This search varies the biaxial strain in the (001) plane for In3Sn2 (Fmmm). The target volume per atom is 25.74 Å³, within 0.01 Å³. Each run is a calculation with LDA in SIESTA. Only the settings 0, +0.8, +1.6 and +2.4 % can be computed.

At +0.8 %, the first run gives 25.67 Å³. The value so far is too low. Since stretching a crystal usually gives it more volume, the next setting is +2.4 %. It gives 25.78 Å³.

Drawing a straight line through the last two results points to about +1.82 %. The next run is at +1.6 %, the nearest possible. It gives 25.74 Å³. This is close enough. The search stops.